**Finding the right effective electron mass among crystals of space group Imm2**

We looked among 11 crystals of space group Imm2 for one whose effective electron mass came to 0.340 mₑ, within 0.010 mₑ, calculating one candidate after another with PBEsol in VASP. The band gap of the candidates had been calculated before, and the values appear in the table below.

```
candidate	band gap (eV)
AlGaTlP3	0.839
Al2GaSbP2	0.672
AlGaTeS2	1.919
Al7GaAs6P2	1.151
Mg2Hg3S5	0.690
Cd4HgTe5	0.322
Nb2Sn2Pb4O13	1.408
B3P2N	0.554
Mg3Zn4Se4S3	1.813
GaB2N3	2.781
LuYIn2O6	1.933
```

This rule held for crystals of space group Imm2 in earlier results: those with a larger band gap mostly had a larger effective electron mass. It shaped the order of the search.

The search began with Mg2Hg3S5, which gave 0.112 mₑ. The value was too low, pointing to a larger band gap. The next candidate, LuYIn2O6 with 1.933 eV, gave 0.355 mₑ. Fitting a straight line to the two latest results gave a band gap of about 1.856 eV. The nearest remaining candidate, Mg3Zn4Se4S3 with 1.813 eV, yielded 0.159 mₑ. With the result too low, the next pick was AlGaTeS2, whose band gap was larger at 1.919 eV. It gave 0.344 mₑ. The match was close enough to 0.340 mₑ, and the search among the crystals ended with this one.